**Screening crystals of space group P2_1/c by band gap**

Using VASP at the HSE06 level, we looked for a crystal among 15 crystals of space group P2_1/c whose band gap is 6.28 eV, within 0.20 eV, one calculation at a time. Relaxation of the structures had been done with r2SCAN ahead of these runs. For all candidates the mean atomic mass is already available:

\begin{tabular}{lr}
\hline
candidate & mean atomic mass (u) \\
\hline
ScOF & 26.65 \\
ZrSe2 & 83.06 \\
CoAs2 & 69.59 \\
TiGeO4 & 30.75 \\
AgP2 & 56.61 \\
AuO & 106.48 \\
HfSe2 & 112.14 \\
TiSe2 & 68.60 \\
CdP2 & 58.12 \\
TaNO & 70.32 \\
YTaO4 & 55.64 \\
TaSN & 75.67 \\
Na3InF6 & 29.78 \\
MgSc2GeO6 & 28.28 \\
LuScAl2Se6 & 74.77 \\
\hline
\end{tabular}

Earlier results for crystals of space group P2_1/c suggest that the band gap is mostly smaller where the mean atomic mass is higher, and the search uses this as a guide.

1. The first candidate is CdP2, with a band gap of 1.24 eV.
2. The result is below the target, so we moved to ScOF, whose mean atomic mass is lower at 26.65 u. It gives 6.38 eV.

That identifies the crystal sought, and no further candidates are needed.